Which of 9 films that contain gallium reaches an ionisation energy of 5.64 eV, within 0.04 eV? We compute candidates one by one using PBE+D3 in CP2K. We take structures that were relaxed beforehand with PBEsol, not with the method of these calculations.

The band gaps of the candidates come from earlier calculations and are listed below.

\begin{tabular}{lrrr}
\hline
candidate & crystal structure & film & band gap (eV) \\
\hline
AlGaO3(100) & C2/m & 5.8 Å & 3.12 \\
AlGa2As3(11-20) & P3m1 & 4.0 Å & 1.67 \\
Li2Ga2Se3S(010) & Cm & 7.9 Å & 1.39 \\
GaIn4As2P3(11-20) & R3m & 4.2 Å & 1.69 \\
Ga3In2As5(100) & C2 & 18.5 Å & 0.88 \\
GaIn2As3(100) & Imm2 & 6.3 Å & 0.35 \\
Al2GaN3(11-20) & P3m1 & 9.4 Å & 2.28 \\
BaLiGaP2(100) & I-4m2 & 4.0 Å & 1.00 \\
Al2GaIn3N6(010) & Cm & 5.0 Å & 0.61 \\
\hline
\end{tabular}

The choice follows a trend from earlier results: in films that contain gallium, the band gap and ionisation energy mostly rise together, so a larger band gap points to a higher ionisation energy.

The calculation for BaLiGaP2(100), our first pick, gives 3.65 eV. We need a higher value and turn to AlGaO3(100), with a larger band gap of 3.12 eV. It returns 6.88 eV. A straight line through the last two results puts the target at a band gap of about 2.31 eV. Of the candidates left, Al2GaN3(11-20) comes nearest (2.28 eV) and gives 5.63 eV. That matches 5.64 eV, and the search ends with this crystal after three runs.